**Selecting from crystals with the spinel structure by band gap**

Among 10 crystals with the spinel structure, we want one with a band gap of 3.096 eV, give or take 0.200 eV. The calculations use HSEsol in VASP and treat one candidate per run. The crystal structures were relaxed beforehand with PBEsol, a different method from the one used for these values.

We already have the mean atomic mass for all candidates, as listed here.

```
candidate  mean atomic mass (u)
Mg2SiO4                   20.10
Mg2SiS4                   29.28
MnGa2O4                   36.91
MnAl2O4                   24.70
Lu2HgS4                   96.97
Cr2CuS4                   42.25
V2CuS4                    41.95
Mg2SiSe4                  56.08
Lu2MgS4                   71.78
Cr2CdSe4                  76.04
```

Among crystals with the spinel structure, a higher mean atomic mass has mostly gone with a smaller band gap in earlier results, and the search uses this to choose the next candidate.

First up is Mg2SiSe4, with a result of 0.883 eV. The target lies above this result, so the search continues with MnAl2O4, which has a lower mean atomic mass of 24.70 u. It yields 4.506 eV. A linear estimate based on the last two results points to a mean atomic mass of about 36.91 u. The nearest candidate still available is MnGa2O4, with 36.91 u. It gives 3.041 eV. This crystal therefore meets the target of 3.096 eV, and the search is complete after three runs.